For Li3Bi (Fm-3m), the density depends on the strain along [111] under uniaxial stress. The search seeks a density of 5.066 g/cm³, within 0.006 g/cm³. The calculations use GPAW with r2SCAN. Calculations are available only at -2.25, -1.5, -0.75 and 0 %.

At 0 %, the first result is 5.026 g/cm³. The result so far was too low. Since stretching a crystal usually lowers its density, the next run used -0.75 %. It gave 5.063 g/cm³. This is within the tolerance, and the search ended.